10 crystals that contain magnesium are candidates. Goal: band gap 2.8 eV within 0.2 eV. The band gap of each is computed in turn with PBEsol in Quantum ESPRESSO 7.5. Previously calculated formation energies of the candidates are as follows.

| candidate | formation energy (eV/atom) |
|---|---|
| MgNi4Ge (P-6m2) | −0.1689 |
| NaMgF3 (Cmcm) | −3.2087 |
| MgCd5O6 (P31m) | −1.2781 |
| MgZnH3F (Amm2) | −0.7448 |
| MgHgNF (P3m1) | −0.7820 |
| Mg2Sn3O5 (I-4m2) | −1.6202 |
| Mg2HgO3 (I4/mmm) | −1.7543 |
| MgTiPd2 (P4/mmm) | −0.6260 |
| Mg5Hg2O7 (R-3m) | −1.9861 |
| MgBe5B4O12 (P2/m) | −2.4360 |

For crystals that contain magnesium, earlier results indicate that band gaps mostly fall as formation energies rise. Candidates are chosen accordingly.

The search begins with MgCd5O6, which gives 0.2 eV.

The value is too low. MgBe5B4O12, with a lower formation energy of −2.4360 eV/atom, comes next and gives 5.2 eV.

Linear estimate: target at formation energy ≈ −1.8802 eV/atom. The closest remaining candidate, Mg5Hg2O7 at −1.9861 eV/atom, gives 1.0 eV.

Outcome: no match. Expected formation energy: −2.4360 eV/atom to −1.9861 eV/atom, based on results to date and the rule guiding the search. Untried candidates in this interval: none. Closest: Mg5Hg2O7, at 1.0 eV. Total: three runs.